The question is which of 9 crystals that contain selenium reaches a density of 7.7 g/cm³, within 0.1 g/cm³. We answer it by calculating one candidate after the other with PBEsol in VASP 6.6.1.

The table below lists the mean atomic mass of each candidate, which is already known.

```
candidate     structure  mean atomic mass (u)
SiSeS        I2_12_12_1                  46.4
Li8Se3O           Pm-3m                  25.7
Mg2Zn2Te3Se          Pm                  80.1
GeSe2            rutile                  76.9
Ca3SeO2          I4/mmm                  38.5
Pd4TeSe7             R3                  92.2
LiCoSe2            R-3m                  56.0
Cd5HgSeS5          P3m1                  83.5
KTiSeO             Pmm2                  45.5
```

Among crystals that contain selenium, a higher mean atomic mass has mostly gone together with a higher density in earlier results, and this guides our choice.

The search opens with Li8Se3O. Its density is 2.9 g/cm³. The result is below the target. We therefore try Pd4TeSe7, with a higher mean atomic mass of 92.2 u, and obtain 7.7 g/cm³. This is the crystal we were looking for, and the search ends here after two runs.